Selecting among crystals of space group Pm that contain oxygen by density

Among 9 crystals of space group Pm that contain oxygen, we seek one whose density is 9.610 g/cm³ within 0.100 g/cm³, calculating candidates one by one with PBE in the unnamed code.

For all candidates, the mean atomic mass is available beforehand:

```json
[
  {"candidate": "La2LuYO6", "mean atomic mass (u)": 63.8},
  {"candidate": "Zn3CdO4", "mean atomic mass (u)": 46.6},
  {"candidate": "ScAl2InCd2O8", "mean atomic mass (u)": 40.5},
  {"candidate": "In2AgAu5O4", "mean atomic mass (u)": 115.5},
  {"candidate": "La2YScO6", "mean atomic mass (u)": 50.8},
  {"candidate": "Mg3CdO4", "mean atomic mass (u)": 31.2},
  {"candidate": "AlGaIn2O6", "mean atomic mass (u)": 42.2},
  {"candidate": "Ba4Zn3CdSe4O4", "mean atomic mass (u)": 77.4},
  {"candidate": "NbCr3O8", "mean atomic mass (u)": 31.4}
]
```

Within crystals of space group Pm that contain oxygen, those with a higher mean atomic mass have mostly shown a higher density in earlier results, and the selection follows this rule.

First, Mg3CdO4 is calculated, giving a density of 3.895 g/cm³. The value is too low, which points to a higher mean atomic mass. The next candidate, Ba4Zn3CdSe4O4 at 77.4 u, gives 5.453 g/cm³. The next candidate, In2AgAu5O4, has a higher mean atomic mass of 115.5 u, chosen because the last result was too low. Its result is 9.549 g/cm³. This crystal meets the target of 9.610 g/cm³, so the search ends after three runs.